Question: at which pressure does the volume per atom of MoPbO3 (cubic perovskite) reach 12.347 Å³, within 0.020 Å³? We answer this with PBEsol calculations in GPAW 26.7.0. Runs can be done at 0, 2, 4 and 6 GPa and nowhere else. Any answer has to come from one of these settings.

The search begins at 0 GPa, with a result of 12.515 Å³. The last result is too high. The relevant physics is that pressure lowers the volume per atom. 2 GPa lies on the side this suggests. Its result is 12.396 Å³.

Right direction, too short a step. A run at 4 GPa gives 12.283 Å³. The search ends without a match. The target, 12.347 Å³, falls between the results for the neighbouring settings 2 GPa and 4 GPa. Both miss it by more than the tolerance. 2 GPa comes closest, at 12.396 Å³. Interpolating linearly gives about 2.9 GPa.